## Tuning the band gap of GaInAs2 (R3m) by share of In replaced by Al

The question is at which share of In replaced by Al the band gap of GaInAs2 (R3m) reaches 0.403 eV, within 0.070 eV. Calculations with PBEsol in GPAW answer it. The permitted settings are 0, 50, 75 and 100 %. Runs at other settings are not possible.

The first run, at 0 %, gives 0.000 eV. The first setting tried was the outermost one available. The value it produced was too low. Only one direction is left open. The next run uses 50 % and returns 0.192 eV.

The trend is right but incomplete. The run at 100 %, further along, gives 0.815 eV. A straight line through the last two runs reaches the target at about 67 %. The nearest available setting is 75 %. It gives 0.529 eV. The results for 50 % and 75 % straddle 0.403 eV. The two settings are neighbours, so no setting lies between them. Neither result is close enough. The closest setting is 75 %, with a value of 0.529 eV. The target would be reached at about 66 % on a straight line.